**Search for a prescribed electron affinity among films with (010) faces**

Using VASP with PBE, we screen 12 films with (010) faces one by one for an electron affinity of 2.593 eV within 0.070 eV. Each candidate's band gap, taken from earlier calculations, is listed in the table.

```
candidate         crystal structure    film  band gap (eV)
TaAlO4(010)                    Pbcn  17.1 Å          3.238
CsPbBr3(010)                   Pnma   4.7 Å          3.746
As2Te2S(010)                   C2/m   7.7 Å          0.795
Ge4SnTe4S(010)                   Cm   4.2 Å          0.869
Ge2SnN4(010)                 P2_1/m   6.4 Å          0.579
BaAg2SnSe4(010)                I222  11.6 Å          1.091
Ge2Sn2Te3Se(010)                 Cm   4.3 Å          0.730
Cs2Rb2Se3S3(010)                 Cm  15.9 Å          1.052
Ga4SbAs2P(010)                   Cm   8.2 Å          1.029
Y2O3(010)                      Pbcn   8.7 Å          2.663
Cd3TeSeS(010)                  Imm2   6.6 Å          1.221
Li2AgBr3(010)                  C2/m   6.0 Å          2.764
```

Among films with (010) faces, a larger band gap has mostly gone with a smaller electron affinity in earlier results, and this guides the search. First, Ge4SnTe4S(010) is calculated: 3.904 eV. To lower the result, the next candidate has a larger band gap: Li2AgBr3(010) at 2.764 eV, yielding 3.297 eV. Too high. A larger band gap is needed, so CsPbBr3(010) (band gap 3.746 eV) is calculated, giving 2.598 eV. The search ends with CsPbBr3(010), whose value of 2.598 eV meets the target.